For GeO2 (rutile), we search for the thickness of a film with (100) faces that gives an ionisation energy of 8.376 eV, with a tolerance of 0.010 eV. The calculations use WC in Quantum ESPRESSO 7.5. Structure relaxation was done beforehand, using PBE. Runs can only be done at the following settings: 4.5, 6.7, 8.9 and 11.2 Å.

Starting at 4.5 Å, we obtain 8.594 eV.

The first run, at the outermost setting, gave a value that is too high. With that, the search can only move in one direction. Next comes 8.9 Å, with a result of 8.372 eV.

That falls within the tolerance, so the search is finished.